The question for ZnCdSn2O4 (P4mm) is which pressure puts its lattice parameter a at 3.9323 Å, allowing 0.0030 Å either way. We find out with PBE+D3(BJ) calculations in VASP. Calculations were possible only at 0, 1.5, 3 and 6 GPa.

At 0 GPa, the first calculation gives 3.9913 Å. The value so far is too high. Since pressure usually shortens the lattice parameters, the next setting should lie on the side that corrects this, so we try 1.5 GPa, which gives 3.9730 Å.

The straight line through the last two points meets the target at roughly 4.8 GPa. At 6 GPa, the closest available setting, the result is 3.9313 Å. That is close enough to the target of 3.9323 Å, and the search stops after three runs.